The mean nearest-neighbour distance of Co2Rh (P-6m2) is to be brought to 2.5045 Å, within 0.0020 Å, by choosing the strain along [0001] under uniaxial stress. PBE calculations in VASP are used. Runs can be made at -2, -1, 0, +1 and +2 % only.

The first run, at 0 %, gives 2.5180 Å. The last result was too high. In general, stretching a crystal usually moves its atoms apart. This led to -2 % as the next setting, with a result of 2.4901 Å.

By a linear estimate, the target lies at about -1.0 %. The run is made at -1 %, the nearest possible setting. It yields 2.5040 Å. The value is within the tolerance of the target, so the search stopped.